At which share of F replaced by Cl does the mean nearest-neighbour distance of BaF2 (fluorite) reach 2.651 Å, within 0.020 Å? We answer this with PBEsol calculations in VASP. Only the settings 0, 25, 62.5, 75 and 100 % are available for runs.

Starting at 25 %, the calculation gives 2.818 Å. This is too high, and one run does not show which way to move, so the second run goes to 0 %. It gives 2.655 Å. The target of 2.651 Å is met within the tolerance, so no further run is needed.